Which of the crystals that contain calcium has the minimum direct gap we need

The question for this entry: which of 13 crystals that contain calcium has a minimum direct gap of 1.16 eV, within 0.20 eV? We calculate the minimum direct gap with r2SCAN in VASP 6.6.1, one candidate at a time. From earlier calculations we already know the formation energy of every candidate. Here they are:

| candidate | structure | formation energy (eV/atom) |
|---|---|---|
| SrCa3Zn2As4 | Amm2 | -1.00 |
| BaCaZrTiO6 | F-43m | -3.48 |
| CaMgO2 | Pmmn | -3.04 |
| CaMg2CdO4 | Cm | -2.44 |
| CaHf2O5 | Cmcm | -3.76 |
| Cs2Ca2Br3Cl3 | Pmm2 | -2.48 |
| Ca4Bi2O | I4/mmm | -1.74 |
| SrCaTe2 | R-3m | -1.98 |
| SrCaHf2O6 | P4/mmm | -3.65 |
| CaZn3O4 | Amm2 | -1.93 |
| CaBe3O4 | I-42m | -2.76 |
| CaAlAsO | P6_3mc | -2.09 |
| CaHgSO | P6_3mc | -1.57 |

Among crystals that contain calcium, a higher formation energy mostly goes with a smaller minimum direct gap, according to earlier results. This tells us where to look first.

We begin with CaAlAsO and obtain 2.96 eV.

The result is above the target. We move to a higher formation energy and pick CaHgSO (-1.57 eV/atom), which gives 1.17 eV.

That is close enough to 1.16 eV, and this crystal is the one we were after.